## A search of sheets that contain selenium by minimum direct gap

This section searches 12 sheets that contain selenium for one with a minimum direct gap of 1.150 eV. A deviation of 0.020 eV is allowed. Each candidate is calculated separately with PBE+D3(BJ) in VASP 6.6.1.

We begin with known values. The following table gives the mean nearest-neighbour distance of each candidate from earlier calculations.

\begin{tabular}{lrr}
\hline
candidate & form & mean nearest-neighbour distance (Å) \\
\hline
Sb6Te6Se2S & single layer & 2.91 \\
ZrSn2Se6 & single layer & 2.71 \\
Bi2SbAsTe5Se & single layer & 2.94 \\
MoSeS & turned 180°, Se over S & 2.45 \\
Bi2Sb4Te3Se6 & single layer & 2.87 \\
PtSeS & parallel, S over Pt & 2.44 \\
PtSn2Se4S2 & single layer & 2.54 \\
SiSeS & 2 layers & 2.37 \\
WSe2 & parallel, Se over Se & 2.54 \\
W2Se3S & 3 layers & 2.47 \\
ZrSeS & turned 180°, Se over Zr & 2.60 \\
SbAsTe2Se & 2 layers & 2.88 \\
\hline
\end{tabular}

Earlier results for sheets that contain selenium show a trend. Those with a larger mean nearest-neighbour distance mostly have a smaller minimum direct gap. We use this to guide the choice. The first crystal to be calculated is Bi2SbAsTe5Se. It gives 0.803 eV. The result falls short of the target. The next crystal needs a smaller mean nearest-neighbour distance. ZrSn2Se6 fits this with 2.71 Å. Its result is 0.771 eV. For ZrSn2Se6, the value went further from the target. This does not fit the rule of thumb. The mean nearest-neighbour distance alone does not decide the result. I continued the search. Since the value is too low, the search moves to a smaller mean nearest-neighbour distance. The next candidate is PtSeS, with 2.44 Å. It gives 1.146 eV. The result lies within the tolerance. This crystal is the answer, found after three runs.